We look for the biaxial strain in the (0001) plane at which GaBPN (P3m1) has a minimum direct gap of 0.32 eV, within 0.01 eV. The runs use PBEsol in VASP 6.6.1. Admissible settings: 0, +1.2, +2.4 and +3.6 %. No intermediate values can be computed.

Starting at 0 % gives 0.44 eV.

The first run, made at the end of the available range, gave too high a value. This leaves the settings on one side only. Of these, +2.4 % is next, and it yields 0.32 eV.

The result lies within the tolerance, and the search stops here, after two runs.